## Finding the biaxial strain in the (10-10) plane at which LaCrGe3 (P6_3/mmc) reaches a target mean nearest-neighbour distance

Using PBEsol in GPAW, we search for the biaxial strain in the (10-10) plane at which the mean nearest-neighbour distance of LaCrGe3 (P6_3/mmc) equals 2.5424 Å to within 0.0040 Å. The only settings at which we can run the calculation are -3, -1.5, 0, +1.5 and +3 %.

At 0 %, the first calculation gives a value of 2.5924 Å. So far the result is too high. Physics tells us that stretching a crystal usually moves its atoms apart, and following that hint we move to -3 %, where the value comes out at 2.5445 Å. The result therefore lies close enough to the target of 2.5424 Å, and we stop after two runs.